### Finding a target electron affinity among films with (11-20) faces

Question: which of 12 films with (11-20) faces has an electron affinity of 3.13 eV, within 0.06 eV? Electron affinity was calculated one candidate at a time with PBEsol+D3 in SIESTA 5.4.2. The input structures are PBE-relaxed.

The band gap of each candidate is known from earlier calculations:

| candidate | crystal structure | film | band gap (eV) |
|---|---|---|---|
| MgZn3Se2S2(11-20) | P3m1 | 8.0 Å | 2.6 |
| AlInAsP(11-20) | R3m | 4.1 Å | 2.0 |
| MgZnO2(11-20) | P3m1 | 4.9 Å | 2.3 |
| Mg2ZnCdO4(11-20) | P3m1 | 5.1 Å | 1.6 |
| InN(11-20) | wurtzite | 9.0 Å | 0.4 |
| ZnCdO2(11-20) | R3m | 3.4 Å | 1.7 |
| Zn2CdO3(11-20) | P3m1 | 5.1 Å | 1.3 |
| AlIn2P3(11-20) | P3m1 | 8.2 Å | 1.4 |
| MgZn4SeS4(11-20) | R3m | 5.9 Å | 2.9 |
| AlGa2AsP2(11-20) | P3m1 | 7.9 Å | 1.2 |
| MgCd2SeS2(11-20) | P3m1 | 6.3 Å | 2.2 |
| Zn3CdO4(11-20) | P3m1 | 8.4 Å | 1.1 |

Among films with (11-20) faces, a larger band gap has mostly gone with a smaller electron affinity in earlier results, so the search uses that.

The calculated electron affinity of Mg2ZnCdO4(11-20), the first candidate, is 3.66 eV. Too high. Moving to a larger band gap, I ran MgZnO2(11-20) (band gap 2.3 eV) and got 3.14 eV. That is close enough to 3.13 eV to be within the tolerance, so this crystal is the one sought.